Adjusting the mean nearest-neighbour distance of Co3NiSi4 (R3) by biaxial strain in the (11-20) plane

The question for Co3NiSi4 (R3) is at which biaxial strain in the (11-20) plane its mean nearest-neighbour distance reaches 2.294 Å, within 0.001 Å. We answer it with PET-OMAD-S calculations in UPET. Runs exist for -2, -1, 0, +1 and +2 % and for no other settings, so the question has to be answered on this grid.

The first run, at 0 %, gives 2.301 Å. Our current result is too high. We know from physics that stretching a crystal usually moves its atoms apart. This points to -2 % as the next setting, and the calculation gives 2.285 Å. A straight line through the last two runs reaches the target at about -0.9 %. The nearest setting available is -1 %, which gives 2.294 Å. Since this lies within the tolerance, no further runs are needed. In total the search took three runs.